Searching among films with (001) faces for a given ionisation energy

Here the question is which crystal among 11 films with (001) faces reaches an ionisation energy of 5.141 eV, within 0.100 eV. We calculate the ionisation energy candidate by candidate with HSE06@PBE in GPAW. The crystal structures used here had been relaxed beforehand with PBEsol. The following table shows the band gap for each candidate, as obtained in earlier calculations.

| candidate | crystal structure | film | band gap (eV) |
|---|---|---|---|
| Ta2ZnO6(001) | C2 | 17.5 Å | 5.63 |
| PbI2(001) | rutile | 7.1 Å | 2.25 |
| NaF(001) | rock salt | 11.6 Å | 7.76 |
| LuNbO4(001) | P2/c | 7.8 Å | 5.56 |
| CaO(001) | rock salt | 11.9 Å | 4.33 |
| HfO2(001) | Pbca | 5.0 Å | 4.88 |
| In2O3(001) | C2/c | 5.3 Å | 3.05 |
| Na2S(001) | Pnma | 8.3 Å | 2.83 |
| KF(001) | rock salt | 15.9 Å | 7.18 |
| KI(001) | rock salt | 7.0 Å | 4.98 |
| Si(001) | diamond | 20.4 Å, H-capped | 1.43 |

We can guide the search with a trend seen in earlier results for films with (001) faces: where the band gap is larger, the ionisation energy is mostly higher as well.

The calculation for KF(001), our first candidate, yields 7.826 eV. Since we are above the target, the next candidate should have a smaller band gap. We choose CaO(001), whose band gap is 4.33 eV, and get 5.324 eV. The result lies above the target. Following the rule of thumb, we pick a crystal whose band gap is smaller, namely In2O3(001) (3.05 eV), and obtain 8.085 eV. The rule of thumb fails for In2O3(001), whose result lies further from the target than before. The band gap alone does not settle the matter, and we carry on. Because the value is above the target, we look for a smaller band gap and take Si(001) (1.43 eV). Its result is 5.132 eV. With this result the search is over, because this crystal is the one being sought.